**In-plane stress of CeO2 (fluorite) as a function of biaxial strain in the (001) plane**

Target: an in-plane stress of 7.2 GPa ± 0.8 GPa for CeO2 (fluorite). Setting varied: biaxial strain in the (001) plane. Method: r2SCAN in VASP. Runs are available only at -2, -1, +1 and +2 %.

The search starts at −2 %, where the value is −8.6 GPa. The current value is too low, and more stretching needs more tensile stress. This points to +1 % as the next setting. It gives 4.0 GPa. From the last two runs, a straight line places the target at roughly +1.8 %, so the nearest available setting, +2 %, is run next and gives 7.7 GPa. The result matches the target of 7.2 GPa within the tolerance, so the search stops after three runs.